Matching a set value of maximum zone-centre phonon frequency without LO shift in a screen of crystals that contain aluminium

The search concerned 10 crystals that contain aluminium. A maximum zone-centre phonon frequency without LO shift of 643 cm⁻¹, with a tolerance of 20 cm⁻¹, was to be found, and the candidates were calculated one at a time at the MACE-MPA-0 level with MACE. Values of mean nearest-neighbour distance from earlier calculations are collected below for all candidates.

```
candidate           mean nearest-neighbour distance (Å)
La2Al8Ru (P4/mmm)                                  2.86
TiNbAl2Co8 (R3m)                                   2.46
Al5PtW2 (P4/mmm)                                   2.71
NbAlSiGeO8 (I-4m2)                                 1.75
SrLaAlO4 (I4mm)                                    2.10
ScAlGa2O6 (P4/mmm)                                 2.05
Al5SbP4 (I-4)                                      2.41
YSc2AlN4 (P4/mmm)                                  2.12
VAlC2 (P6_3mc)                                     1.91
LuAl3 (Cu3Au type)                                 2.97
```

For crystals that contain aluminium, it was found earlier that the maximum zone-centre phonon frequency without LO shift is mostly lower where the mean nearest-neighbour distance is larger. This trend is used in selecting candidates.

For TiNbAl2Co8, calculated first, the result was 355 cm⁻¹. Since the last result was too low, a candidate with a smaller mean nearest-neighbour distance was taken. For VAlC2 (1.91 Å), 654 cm⁻¹ was obtained. The target of 643 cm⁻¹ is thus met within the tolerance, and the search is concluded after two runs.